Goal: among 12 crystals with the wurtzite structure, find one with a formation energy of −0.6364 eV/atom within 0.0600 eV/atom. The formation energy is computed with RPA@r2SCAN in VASP 6.6.1 for one candidate after another. The geometries come from an earlier relaxation with r2SCAN.

The mean atomic mass is already known for every candidate and is listed below.

| candidate | mean atomic mass (u) |
|---|---|
| SiC | 20.0 |
| GaN | 41.9 |
| AlP | 29.0 |
| MgSe | 51.6 |
| ZnSe | 72.2 |
| InP | 72.9 |
| PdTe | 117.0 |
| InSb | 118.3 |
| ZnTe | 96.5 |
| AlN | 20.5 |
| SiGe | 50.4 |
| InAs | 94.9 |

My choice follows a trend from earlier results for crystals with the wurtzite structure: a higher mean atomic mass mostly means a higher formation energy.

The first calculation, for InSb, gives a formation energy of −0.1620 eV/atom. Since the result is above the target, I picked a crystal with a lower mean atomic mass: ZnTe, at 96.5 u. It gives −0.6154 eV/atom. This is the crystal I was looking for, so the search ends here.